The aim of this search is to find the strain along [1-100] under uniaxial stress at which the minimum direct gap of Sb3AsSe3 (R3m) reaches 1.163 eV, within 0.006 eV. Each run is a PBE+D3(BJ) calculation in VASP 6.6.1. The set of settings for which runs can be carried out is fixed to -2.4, -1.2, 0, +1.2 and +2.4 %.

A first run is made at -2.4 %. It gives 1.081 eV. With the first run at the edge of the available settings already too low, the search can only continue in one direction. It proceeds to 0 %, where the result is 1.150 eV.

The last step helped without going far enough, so the search goes on to +1.2 %. There the result is 1.180 eV. At this point the search stops with no match. The results for 0 % and +1.2 % enclose the target of 1.163 eV, but both lie outside the tolerance, and no setting exists between them. The closest result belongs to 0 %, which gives 1.150 eV. A straight line through the two results meets the target at about +0.5 %.